### A search among crystals of four elements for a specified minimum direct gap

Which of 10 crystals of four elements has a minimum direct gap of 3.303 eV, within 0.100 eV? The minimum direct gap is calculated for one candidate at a time with PW91 in GPAW. The geometries were not optimised in these runs but taken from relaxations performed with PBE. For all candidates, the mean atomic mass is available in advance, as follows.

| candidate | structure | mean atomic mass (u) |
|---|---|---|
| Be3CdHgSe5 | Imm2 | 73 |
| K2Sn2SbAs | P3m1 | 85 |
| K6TaNbSe16 | C2 | 74 |
| SiGeSn2O8 | I-4 | 39 |
| Li2TaAsO6 | R3 | 37 |
| Li2AlGaO4 | C2/m | 22 |
| ZrTiPb2O6 | P4mm | 65 |
| GaInAsP | Pmn2_1 | 73 |
| AlGa4InN6 | P3m1 | 42 |
| Zn2CdSnO4 | Pm | 53 |

The selection is guided by a trend seen in earlier results for crystals of four elements: those with a higher mean atomic mass tend to have a smaller minimum direct gap.

1. The first result, for AlGa4InN6, is 0.954 eV.
2. The value lies below the target. Moving to a lower mean atomic mass, the next choice is Li2AlGaO4 (mean atomic mass: 22 u), with the result 4.740 eV.
3. A straight line through the last two results puts the target at a mean atomic mass of about 30 u. Of the remaining candidates, Li2TaAsO6 comes closest (37 u), and it gives 3.127 eV.

Result: no crystal found. Judging by the results so far and the rule that guided the search, the mean atomic mass of the sought crystal is expected to lie between 22 u and 37 u. No untried candidate lies in this interval. The closest result was 3.127 eV, for Li2TaAsO6.